**On the choice of share of Te replaced by Se for a specified band gap in GeTe (single layer)**

The target is a band gap of 1.092 eV for GeTe (single layer), with a tolerance of 0.020 eV. The share of Te replaced by Se is varied between runs, each calculated with PBE in GPAW 26.7.0. At settings other than 0, 37.5, 50, 75 and 100 %, no runs could be done.

The calculation at 37.5 % serves as a starting point and gives 0.957 eV. This value is too low. Since a single run does not indicate in which direction to proceed, a second run is made at 50 %. It gives 0.998 eV. A straight line through the last two runs reaches the target at about 79 %. The nearest available setting is 75 %, which gives 1.062 eV. The direction was correct, the step too small. Continuing to 100 % gives 1.143 eV. The settings 75 % and 100 % are adjacent, and the target of 1.092 eV lies between their results, but neither result falls within the tolerance. The closer of the two is 75 %, with 1.062 eV. Linear interpolation between them reaches the target at about 84 %.